Screening crystals of space group R-3m by volume per atom

Candidates: 13 crystals of space group R-3m. Target volume per atom: 10.83 Å³, within 0.30 Å³. Method: PBE+U in VASP, one candidate at a time. Below, each candidate appears with its known mean atomic mass.

| candidate | mean atomic mass (u) |
|---|---|
| Rb2LiFeF6 | 34.8 |
| NiOs2O6 | 59.5 |
| Li2MnCu3F8 | 29.4 |
| Ni5CuO8 | 34.6 |
| Al3FeCo2O8 | 27.3 |
| Gd2Mn17C3 | 58.4 |
| Na2Fe3PdO6 | 34.7 |
| Cs2Mn3SiF12 | 38.1 |
| Gd2Tl15Ge2 | 185.6 |
| Fe3Co3O8 | 33.7 |
| NbCo5O8 | 36.8 |
| SrNb2V2O11 | 34.5 |
| Ba4CrMo2O12 | 51.9 |

Earlier results for crystals of space group R-3m show a trend. Those with a higher mean atomic mass mostly have a larger volume per atom. This guides the choice. First up: NbCo5O8, with a calculated volume per atom of 11.19 Å³. The result is too high. Next is SrNb2V2O11, with a lower mean atomic mass (34.5 u). It gives 15.73 Å³. The rule of thumb fails for SrNb2V2O11. The result moved away from the target. The mean atomic mass is only a partial guide. A lower mean atomic mass should bring the value down, so Al3FeCo2O8 is chosen, with 27.3 u. Its result is 10.08 Å³. This undershoots. The search turns to Fe3Co3O8, whose mean atomic mass is higher at 33.7 u. The result is 10.67 Å³. The result matches 10.83 Å³. This crystal is the answer.